# CuAu (P4/mmm): locating a target linear thermal expansion coefficient at 300 K as a function of pressure

This search addresses the pressure at which CuAu (P4/mmm) attains a linear thermal expansion coefficient at 300 K of 11.42 ×10⁻⁶/K (tolerance 0.20 ×10⁻⁶/K), using VASP at the PBEsol level. Only the settings 0, 3, 6, 9 and 12 GPa were accessible to the calculations.

The search is started at 0 GPa, where 14.10 ×10⁻⁶/K is obtained. The value from the first run at an extreme setting was found to be too high, which left settings on one side only. 6 GPa was taken next and gave 11.42 ×10⁻⁶/K. With this value, the target of 11.42 ×10⁻⁶/K is reached within the tolerance after two runs, and the search was stopped.